Selecting from lead-doped crystals by their substitution energies

Which of 9 lead-doped crystals has a substitution energy of 4.819 eV, within 0.200 eV? To find out, the substitution energy is calculated with PBEsol in VASP for one candidate at a time. Values of the distance to the site's neighbours, known from earlier calculations, are available for all candidates and are gathered below.

```
candidate  crystal structure                      defect  mean distance to neighbours (Å)
GaW3                   Pm-3n  Pb-doped, cell of 32 atoms                            2.855
Al5Co2              P6_3/mmc  Pb-doped, cell of 28 atoms                            2.696
TiMoC2                  R-3m  Pb-doped, cell of 28 atoms                            2.303
Ag3AsS3                  R3c  Pb-doped, cell of 28 atoms                            2.694
Zr2Ag                 I4/mmm  Pb-doped, cell of 27 atoms                            3.114
TiH2                fluorite  Pb-doped, cell of 24 atoms                            2.462
GaAlAs2                 P3m1  Pb-doped, cell of 36 atoms                            2.751
Ba2TaBiO6                R-3  Pb-doped, cell of 40 atoms                            2.325
Al3Ga3PN5               P3m1  Pb-doped, cell of 36 atoms                            2.438
```

Within lead-doped crystals, earlier results show the substitution energy mostly falling as the distance to the site's neighbours rises, so that a larger distance to the site's neighbours points to a lower substitution energy. This guides the selection.

1. Calculated first, Pb-doped Zr2Ag has a substitution energy of 0.127 eV.
2. This is too low, so a crystal with a smaller distance to the site's neighbours comes next: Pb-doped Ag3AsS3, with 2.694 Å. It gives −0.111 eV.
3. Against expectation, the calculation for Pb-doped Ag3AsS3 leads away from the target. Since the distance to the site's neighbours does not account for everything, more candidates have to be tried. With the last value too low, Pb-doped TiMoC2 is taken next, as its distance to the site's neighbours (2.303 Å) is smaller. The calculation yields 7.073 eV.
4. According to a straight line through the two most recent results, the target corresponds to a distance to the site's neighbours of about 2.426 Å. Of the crystals not yet calculated, Pb-doped Al3Ga3PN5, with 2.438 Å, lies nearest, and it gives 4.770 eV.

With this result inside the tolerance, the search among the crystals stops here.